The task is to find, among 10 crystals that contain selenium, a crystal with a minimum direct gap of 0.44 eV, give or take 0.03 eV. We compute the candidates one by one with vdW-DF-C09 in SIESTA 5.4.2. The structures were relaxed beforehand with r2SCAN+D3(BJ). We already have the mean atomic mass for each crystal, listed below.

| candidate | mean atomic mass (u) |
|---|---|
| GaIn5Te3Se3 (Cm) | 105 |
| Zr3Se2S4 (P-1) | 62 |
| Mg2In2Te2Se3 (P-3m1) | 86 |
| ZrHf4Se10 (C2/m) | 106 |
| Sn2Se3S (P2/m) | 84 |
| Al8Te2Se3S3 (Cm) | 50 |
| CdSnTeSe (R3m) | 109 |
| Zr3TiSe8 (Pmm2) | 79 |
| Ga2SeS (R3m) | 63 |
| Y2Bi2Te3Se3 (Cm) | 122 |

Earlier results for crystals that contain selenium show that a higher mean atomic mass mostly goes with a smaller minimum direct gap. This guides the choice.

We calculate Ga2SeS first and get 1.28 eV.

Too high. Next is CdSnTeSe, whose mean atomic mass is higher, at 109 u. The result is 0.44 eV.

This is the crystal we wanted. We stop here.